# Target band gap in crystals of space group Pna2_1: a candidate search

A band gap of 2.358 eV, with a tolerance of 0.100 eV, is to be found among 12 crystals of space group Pna2_1. Each candidate is calculated separately with r2SCAN in VASP 6.6.1. The following table lists the previously calculated volume per atom of each candidate.

\begin{tabular}{lr}
\hline
candidate & volume per atom (Å³) \\
\hline
ZnCl2 & 25.24 \\
CdAs2 & 27.50 \\
MnSiN2 & 10.71 \\
LiAlSe2 & 23.21 \\
CdSb2 & 36.01 \\
LiInSe2 & 26.37 \\
MgGeAs2 & 24.72 \\
LiAlO2 & 10.04 \\
MgSiN2 & 10.58 \\
CdTiO3 & 11.08 \\
ScInN2 & 15.03 \\
CdP2 & 23.35 \\
\hline
\end{tabular}

The choice was guided by a trend seen in earlier results for crystals of space group Pna2_1: a larger volume per atom mostly comes with a smaller band gap.

For MgGeAs2, taken as the first candidate, 1.274 eV is obtained. This is too low, so a crystal with a smaller volume per atom is taken next: ScInN2, with a volume per atom of 15.03 Å³. It gives 2.390 eV. This is therefore the crystal that was being looked for, with the target of 2.358 eV met within tolerance.